The question is at which pressure the volume per atom of Cd4SeS3 (P3m1) reaches 24.0 Å³. A tolerance of 0.2 Å³ is allowed. Calculations with PET-OMat-S in UPET answer it. The search is limited to the settings 0, 2, 4 and 8 GPa.

The search begins at 0 GPa. This gives 27.1 Å³.

The value so far is too high. We know that pressure lowers the volume per atom. The next setting is therefore 4 GPa. It gives 25.3 Å³.

A straight line through the last two runs reaches the target at about 6.9 GPa. The nearest available setting is 8 GPa. It gives 24.0 Å³.

This matches the target of 24.0 Å³ within the tolerance. The search ends after three runs.